# Screening crystals that contain cadmium for a target minimum direct gap

To find a crystal among 11 crystals that contain cadmium with a minimum direct gap of 1.47 eV (within 0.08 eV), candidates were calculated one after another at the HSE03 level using VASP. Structural relaxation preceded these calculations and was done with PBE. The following table lists the mean atomic mass, already known, for each of the candidates.

```
candidate     structure  mean atomic mass (u)
Cd2SeS             P3m1                  84.0
Cd2HgTe2Se        I-4m2                 126.6
CdPbSe2            P3m1                 119.4
HgCdTe2             R3m                 142.1
Ga2CdS4             I-4                  54.3
CdSe        zinc blende                  95.7
La2CdS4           I-42d                  74.1
Cd3Te2Se           Imm2                 111.9
Cd6TeSe2S3         P3m1                  88.0
CdBiS2Br           C2/m                  93.1
ZnCdTeSe           P3m1                  96.1
```

Among crystals that contain cadmium, a higher mean atomic mass has mostly gone with a smaller minimum direct gap in earlier results, and the choice of candidates is guided by this.

A first calculation for Cd6TeSe2S3 gives 0.48 eV. Since the result falls short of the target, we moved to a lower mean atomic mass and calculated Ga2CdS4 (54.3 u), obtaining 2.98 eV. A linear estimate from the last two results places the target near a mean atomic mass of 74.7 u. The closest remaining candidate is La2CdS4, with 74.1 u. It gives 2.51 eV. With the result above the target, we turned to Cd2SeS, whose mean atomic mass of 84.0 u is higher, and found 1.44 eV. Since this lies within the tolerance, this crystal is the one that was looked for, and four runs were needed in all.